Target mean nearest-neighbour distance of RuS2 (Pa-3) and the pressure that yields it

This section determines the pressure that gives RuS2 (Pa-3) a mean nearest-neighbour distance of 2.2077 Å, within 0.0020 Å, from r2SCAN calculations in VASP. The available settings are limited to 0, 3, 6 and 9 GPa.

The search begins at 6 GPa, which gives 2.2183 Å. The current value is too high. Since pressure usually brings the atoms closer together, the next run uses 9 GPa and gives 2.2083 Å. This value is within the tolerance, which ends the search.